**The biaxial strain in the (0001) plane at which Sn4Se3S5 (P3m1) reaches the wanted volume per atom**

For Sn4Se3S5 (P3m1), we want a volume per atom of 24.328 Å³ (within 0.030 Å³) and ask which biaxial strain in the (0001) plane gives it. Calculations with PET-OMat-S+D3(BJ) in UPET were used to find out. The runs were limited to 0, +1, +2 and +3 %, so no other settings were available to us.

The run at 0 % comes out at 23.767 Å³. Since stretching a crystal usually gives it more volume and our value was too low, it made sense to try +2 % next. That run gave 24.313 Å³. We stopped here, since this result is within the tolerance. In total the search took two runs.